Among 15 crystals of space group Pm, I searched for one with an effective electron mass of 0.05 mₑ, to within 0.01 mₑ, calculating candidates one by one with PBE in ABINIT.

For reference, here is the minimum direct gap of every candidate from earlier calculations.

| candidate | minimum direct gap (eV) |
|---|---|
| Y3Sc4GaN8 | 0.4 |
| Zn3PbTe2Se2 | 1.0 |
| Al3GaO6 | 3.2 |
| Cs2SnPbBr3Cl3 | 1.4 |
| ScAl2GaN4 | 3.3 |
| AlGa3In4N8 | 0.4 |
| Al3BP2N2 | 0.8 |
| Cd3PbTe2Se2 | 1.0 |
| Si2GeSn3N8 | 1.2 |
| Al3GaP2N2 | 0.8 |
| KNaTe2H2 | 2.1 |
| Cd4Te2SeS | 0.3 |
| Al2GaBN4 | 3.2 |
| Mg3PbTe2Se2 | 1.8 |
| Ge3Sn3N8 | 0.6 |

In earlier results for crystals of space group Pm, the minimum direct gap and the effective electron mass mostly rise together, with a larger minimum direct gap usually meaning a larger effective electron mass. This guides my choice.

My first calculation is for ScAl2GaN4. The result is 0.31 mₑ. The result is too high. Next is Cs2SnPbBr3Cl3, whose minimum direct gap is smaller at 1.4 eV, and it gives 0.22 mₑ. That is too high, so I take a crystal with a smaller minimum direct gap: Y3Sc4GaN8, with 0.4 eV. It gives 0.24 mₑ. The result for Y3Sc4GaN8 moved away from the target, against the rule of thumb, so the minimum direct gap is not all that counts. I continue the search. To bring the value down I go to a smaller minimum direct gap: Cd4Te2SeS at 0.3 eV gives 0.06 mₑ. This crystal meets the target within the tolerance, and I stopped after four runs.